We searched 13 crystals of space group Pmm2 for one with an effective electron mass of 0.35 mₑ, within 0.02 mₑ, computing the effective electron mass of each candidate in turn with PBEsol in VASP 6.6.1. The table below lists the band gap of each candidate, as known from earlier calculations.

```
candidate    band gap (eV)
Cd4Te3S                0.4
CaCdAsI                1.0
MgCdTeS                1.1
Al3Ga3As2P4            1.2
NaLuHf2O6              3.1
Zr2InAuO6              0.8
Ti2SnPb3O9             2.0
B3AsP2                 1.0
Ta2O5                  2.0
AlCuSeS                1.0
Cd4TeS3                0.4
MgCdTeSe               1.1
YScAl2N4               0.7
```

Earlier results for crystals of space group Pmm2 show that those with a larger band gap mostly have a larger effective electron mass, which guides the choice among these candidates. For MgCdTeSe, the first candidate, the effective electron mass is 0.12 mₑ. Since the result is too low, we chose Ti2SnPb3O9, whose band gap is larger at 2.0 eV, and obtained 0.59 mₑ. The last two results, taken on a straight line, call for a band gap near 1.5 eV, and the best match remaining, Al3Ga3As2P4 with 1.2 eV, gives 0.33 mₑ. That is close enough to the target, 0.35 mₑ, and the search ends with this crystal after three runs.